Screening of crystals of space group Fmm2 for a specified density

Using PBEsol in the unnamed code, we calculated the density for one candidate at a time in order to find which of 8 crystals of space group Fmm2 reaches 3.64 g/cm³ within 0.10 g/cm³.

The following table gives the known mean atomic mass of each candidate.

| candidate | mean atomic mass (u) |
|---|---|
| Cs4AgAu3O4 | 108 |
| CdCu2SnTe2S2 | 85 |
| Ba4Mg2In2SiGe3 | 89 |
| Si3Sn | 51 |
| VPdPt | 117 |
| Sc7AlN8 | 28 |
| Al3Cu2Sn | 54 |
| Sr3La3Ga2O10 | 54 |

In previous work on crystals of space group Fmm2, crystals with a higher mean atomic mass were found for the most part to have a higher density. This observation informed the order in which candidates were examined.

The first candidate, CdCu2SnTe2S2, gave a density of 5.67 g/cm³. Since the value was too high, Al3Cu2Sn was calculated next, its mean atomic mass of 54 u being lower. The result was 5.72 g/cm³. Contrary to the rule of thumb, the value for Al3Cu2Sn lies further from the target, so the mean atomic mass is not all that matters. The search was continued. With the result above the target, the search moved to Sc7AlN8, whose mean atomic mass is lower at 28 u, and obtained 3.70 g/cm³. This crystal thus satisfies the target of 3.64 g/cm³ and concludes the search.